Among 8 films that contain arsenic, we look for one whose electron affinity lies within 0.03 eV of 4.56 eV. The calculations use PySCF 2.15.1 at the PBE+D3(BJ) level, one candidate at a time. These calculations start from structures that had already been relaxed with PBEsol. For reference, the table below lists the band gap of every candidate, taken from earlier calculations.

| candidate | crystal structure | film | band gap (eV) |
|---|---|---|---|
| In3SbAsP(11-20) | P3m1 | 6.5 Å | 0.409 |
| In2AsP(110) | – | 9 Å, P at the surface | 0.940 |
| InAs(110) | – | 9 Å, As at the surface | 0.887 |
| Al2AsP(010) | Pmc2_1 | 6.8 Å | 1.432 |
| In2AsN(110) | – | 9 Å, N at the surface | 0.164 |
| AsP(11-20) | R3m | 5.4 Å | 0.337 |
| Al2B3As5(11-20) | R3m | 3.6 Å | 1.513 |
| In2SbAs(110) | – | 9 Å, Sb at the surface | 0.653 |

In earlier results for films that contain arsenic, crystals whose band gap is larger mostly have an electron affinity that is smaller. This trend steers the search.

1. The first candidate is Al2B3As5(11-20), with a calculated electron affinity of 3.83 eV.
2. The result lies below the target. We therefore move to a smaller band gap and try In3SbAsP(11-20) (0.409 eV), which gives 4.42 eV.
3. As the value falls short of the target, a crystal with a smaller band gap is chosen next. This is In2AsN(110), at 0.164 eV, and the result is 4.67 eV.
4. A linear estimate from the last two results suggests a band gap of roughly 0.272 eV. The nearest remaining candidate is AsP(11-20), at 0.337 eV, which yields 4.57 eV.

This crystal meets the target of 4.56 eV, which concludes the search after four runs.